Candidates among crystals that contain tantalum for a set mean nearest-neighbour distance

We want a crystal among 13 crystals that contain tantalum whose mean nearest-neighbour distance is 2.5679 Å to within 0.0300 Å. Each candidate is calculated separately with MACE-MPA-0 in MACE.

Known values of mean atomic mass for all candidates:

| candidate | structure | mean atomic mass (u) |
|---|---|---|
| TaW | P4/nmm | 182 |
| TaNbAl2O8 | I-4m2 | 38 |
| TaRuCN | P3m1 | 77 |
| TaNb3Cr8 | P3m1 | 73 |
| TaSi2C3 | P3m1 | 46 |
| TaMn2Al | Heusler | 79 |
| TaO2 | I4_1/amd | 71 |
| TaAs | wurtzite | 128 |
| Ta3SnO6 | P6_3/mcm | 76 |
| TaVO4 | P2_1 | 49 |
| Hf3Ta3Al2C4 | P3m1 | 98 |
| LuTaO4 | P2_1 | 70 |
| K2TaNbO6 | P-31c | 45 |

In earlier results on crystals that contain tantalum, the mean nearest-neighbour distance was mostly larger for those with a higher mean atomic mass. This trend guides the choice.

The search starts with TaRuCN, which yields 2.0892 Å.

Since the value falls short of the target, we pick TaAs, with a higher mean atomic mass of 128 u. Its result is 2.5797 Å.

That matches the target of 2.5679 Å, and the search among the crystals stops here.